Crystals that contain cadmium: search for a prescribed bulk modulus

Calculations with MACE-MPA-0 in MACE are carried out on 16 crystals that contain cadmium, one at a time, to find one with a bulk modulus of 159 GPa, within 4 GPa. The formation energy of each candidate is known from earlier calculations and is listed below.

| candidate | structure | formation energy (eV/atom) |
|---|---|---|
| CdSnPb4Te6 | P-3m1 | -0.390 |
| Cd4Te2SeS | R3m | -0.531 |
| Mg5Cd2Hg3TeSeS8 | Pm | -0.813 |
| MgSc2Al2CdO8 | Pm | -2.983 |
| Nb4AlCdC2 | P-6m2 | -0.457 |
| CdS | zinc blende | -0.646 |
| MgZnCd2Se4 | Pm | -0.799 |
| Mg3CdSiSnO8 | R3m | -2.338 |
| Mg2ZnCd3O6 | C2/m | -1.716 |
| Cd2Pb2Te2SeS | P1 | -0.437 |
| Mg3CdTe3S | Pmm2 | -0.895 |
| MgZn2CdO4 | P1 | -1.723 |
| CdCoAs | P4/nmm | -0.083 |
| ZnCd2CuGe2O8 | Pm | -1.369 |
| MgZn8CdO10 | P3m1 | -1.635 |
| Mg9Zn2CdO12 | C2/m | -2.439 |

Previous calculations on crystals that contain cadmium show a tendency for the bulk modulus to be lower when the formation energy is higher. This tendency informs the choice of the next candidate.

1. Starting with Mg3CdTe3S, the result obtained is 39 GPa.
2. The value lies below the target. The search therefore moves to MgSc2Al2CdO8, whose formation energy of -2.983 eV/atom is lower, and obtains 157 GPa.

This crystal meets the criterion, and no further candidates need to be examined.